Target: a band gap of 1.713 eV for SiS2 (CdI2 type), to within 0.005 eV, by varying the shear strain between [0001] and [1-100]. Calculations were done with r2SCAN in GPAW 26.7.0. The geometries used here come from an earlier relaxation with HSE06+D3. Only 0, +2.25, +4.5 and +6.75 % can be used as settings for the runs.

The first run, at 0 %, gives 1.741 eV. Starting from an extreme setting gave a value above the target. That leaves only the settings on one side, and +4.5 % comes next, at 1.681 eV. Drawing a straight line through the last two results suggests about +2.1 %. The nearest setting we can use is +2.25 %, giving 1.713 eV. That falls within the tolerance, which ends the search after three runs.